Runs with PBEsol in Quantum ESPRESSO were used to locate the share of S replaced by Te at which the transverse speed of sound of BaS (rock salt) equals 1.962 km/s to within 0.050 km/s. Runs are restricted to the following settings: 0, 25, 50 and 100 %.

At 50 %, the first calculation gives 2.093 km/s. The result lies above the target, so a second point is needed to find the direction. At 0 % the value is 2.436 km/s.

This step took the value away from the target, so the next setting is 100 %, in the other direction. It gives 1.848 km/s. Settings 50 % and 100 % are neighbours, and their results enclose 1.962 km/s. Neither is close enough. The nearest result is 1.848 km/s, from 100 %. Drawing a straight line between the two, the target would be reached near 77 %.

For reference, this is the full list of runs, in the sequence they were carried out:

| share replaced (%) | transverse speed of sound (km/s) |
|---|---|
| 50 | 2.093 |
| 0 | 2.436 |
| 100 | 1.848 |